This search goes through 11 crystals that contain oxygen for a volume per atom of 11.9 Å³, within 0.4 Å³. r2SCAN+rVV10 calculations in the unnamed plane-wave code treat one candidate at a time. The table lists the known mean atomic mass for each candidate.

```
candidate           mean atomic mass (u)
KNaLi6Pb2O8 (P1)                      36
SnO (Pnma)                            67
MgSiO3 (R3c)                          20
MgZnCd2O4 (Amm2)                      47
ScBO3 (R-3c)                          21
LaNbAlPbO6 (F-43m)                    56
Li4ZrCO6 (C2)                         19
Ba2TiTaO6 (Fm-3m)                     60
SiO2 (rutile)                         20
BaHfAl2O6 (R32)                       47
Ba6GaBiO2 (P4/mmm)                   113
```

In earlier results for crystals that contain oxygen, mean atomic mass and volume per atom mostly rise together. A candidate with a higher mean atomic mass is therefore expected to have a larger volume per atom. First: SnO. Result: 19.3 Å³. Above the target. KNaLi6Pb2O8 has a lower mean atomic mass, 36 u, and gives 11.8 Å³. This is the crystal that was looked for, so the search ends.